Which of 12 crystals that contain manganese had a formation energy of -0.4277 eV/atom, within 0.0800 eV/atom? To find out, we calculated the formation energy of one candidate at a time, using PBEsol in GPAW 26.7.0. For every candidate, the mean atomic mass was known in advance. It is given in the table below.

```
candidate           mean atomic mass (u)
MnFe2Ni9 (Cmmm)                       58
MnFeB (P4/nbm)                        41
MnCu2SnTe4 (I-42m)                   101
MnCdPI (Cm)                           81
HfNb2MnP2 (Pmn2_1)                    80
NbMn2 (P6_3/mmc)                      68
Mn4Te3Se (P-6m2)                      85
Na2Mn2SbAs (P4mm)                     59
BaMnO3 (P6_3mc)                       48
MnNiF6 (R-3)                          28
MnCoS (P-43m)                         49
MnNi2Si (Heusler)                     50
```

From earlier results we knew that, for crystals that contain manganese, the formation energy mostly rose with the mean atomic mass. So when we needed a higher formation energy, we looked at candidates with a higher mean atomic mass. The first candidate was NbMn2, and its formation energy came out as -0.2110 eV/atom. We were above the target. Following the rule of thumb, we tried MnFe2Ni9, whose mean atomic mass of 58 u is lower. The result was -0.0869 eV/atom. The result for MnFe2Ni9 moved away from the target, against the rule of thumb. So the mean atomic mass was not all that mattered. We continued the search. Since the value was too high, the next candidate needed a lower mean atomic mass. We took BaMnO3 (48 u), which gave -2.2831 eV/atom. Since the value was too low, the next candidate needed a higher mean atomic mass. We took MnNi2Si (50 u), which gave -0.3724 eV/atom. This crystal met the target of -0.4277 eV/atom within the tolerance, so we stopped.